# Finding the strain along [100] under uniaxial stress at which Cd4PTe2Br (Pmm2) reaches a target band gap

At which strain along [100] under uniaxial stress does the band gap of Cd4PTe2Br (Pmm2) come to 0.355 eV, within 0.005 eV? This is determined with PBE in Elk 10.4.9. Calculations are available only at 0, +0.8, +1.6 and +2.4 %.

A first run at 0 % gives 0.262 eV. The value from the first run, made at an extreme setting, is below the target. The search therefore moves to the settings on one side, starting with +1.6 %, which gives 0.325 eV. A straight line through the last two runs reaches the target at about +2.36 %. The nearest available setting, +2.4 %, gives 0.353 eV. The target of 0.355 eV is thus met within tolerance, after three runs.